Among 13 films with (100) faces, the search is for a crystal with an ionisation energy of 6.59 eV, within 0.20 eV, and the candidates are taken one by one and calculated with HSE06 using VASP. Previous calculations supply the band gap of all candidates considered here, which are listed in the following table.

| candidate | crystal structure | film | band gap (eV) |
|---|---|---|---|
| SrZnAsF(100) | P4/nmm | 8.1 Å | 1.64 |
| SiO2(100) | rutile | 8.4 Å | 6.83 |
| Mg2AlAgS4(100) | I-42m | 14.2 Å | 2.52 |
| Mg2InCuS4(100) | I-42m | 14.0 Å | 2.30 |
| Ag2SnSeS2(100) | Cmc2_1 | 18.3 Å | 1.57 |
| AlCu2BS4(100) | I-4 | 10.1 Å | 1.80 |
| Ba2HfSe4(100) | I4/mmm | 12.8 Å | 1.40 |
| Cd3Hg2SeS4(100) | I-4m2 | 4.2 Å | 2.34 |
| Ta2ZnO6(100) | P4_2/mnm | 7.1 Å | 4.83 |
| CdAg2SiTe4(100) | I-42m | 6.3 Å | 2.25 |
| Ca2SnO4(100) | Pbam | 14.3 Å | 3.06 |
| ScHfTaO6(100) | P4_2nm | 9.6 Å | 5.29 |
| SrO2(100) | Cmcm | 12.9 Å | 3.94 |

For films with (100) faces, earlier results indicate that a larger band gap mostly comes with a higher ionisation energy. This relation is used to direct the search.

Starting with SiO2(100), the calculation gives an ionisation energy of 10.03 eV.

The result is too high, so a candidate with a smaller band gap is needed, and Ca2SnO4(100), at 3.06 eV, gives 6.57 eV.

With this result, the crystal in question is identified as the one that was sought, after two runs in total.